The target here is a mean nearest-neighbour distance of 1.974 Å for NaCoO2 (R-3m), accepted within 0.001 Å. Runs at different values of the thickness of a film with (11-20) faces are calculated with r2SCAN in the unnamed code until one meets it. The set of settings for which runs can be carried out is fixed to 5.8, 7.2, 8.7 and 10.1 Å.

The starting point is 5.8 Å, and the result there is 1.958 Å. Because the first run was made at an extreme setting and came out too low, every remaining choice lies on one side of it. The workflow therefore moves to 7.2 Å, and this run returns 1.972 Å. The direction was right, and the next run goes further along it, to 8.7 Å. The result there is 1.974 Å. The search is complete after three runs, because this value is within the tolerance.